The aim is to find the share of S replaced by Se at which the lattice parameter b of WS2 (single layer) reaches 5.95 Å, within 0.01 Å. This is determined by calculations with PBE in VASP. Calculations can be carried out only at the following settings: 0, 12.5, 62.5, 87.5 and 100 %.

The first run, at 62.5 %, gives 5.81 Å. Since the value is too low and its dependence on the setting is not yet known, a further run is made at 12.5 %. It gives 5.77 Å. The next run reverses direction, to 87.5 %, as the last step moved away from the target. It gives 5.90 Å. The previous step fell short of the target in the correct direction. A run further on, at 100 %, yields 5.95 Å. This satisfies the tolerance. In total the search comprised four runs.